For HfN (rock salt), the strain along [001] under uniaxial stress is varied until the maximum zone-centre phonon frequency without LO shift comes to 506.98 cm⁻¹ within 0.50 cm⁻¹. Runs use the unnamed code with PBEsol. The available settings are 0, +1, +2 and +3 %. Runs at other settings are not possible.

A first run at 0 % yields 502.86 cm⁻¹. The first run used an end of the available range and gave a value below the target. Only settings on one side remain, so +1 % is run next. It gives 506.68 cm⁻¹. That is close enough to 506.98 cm⁻¹, and no further runs are made.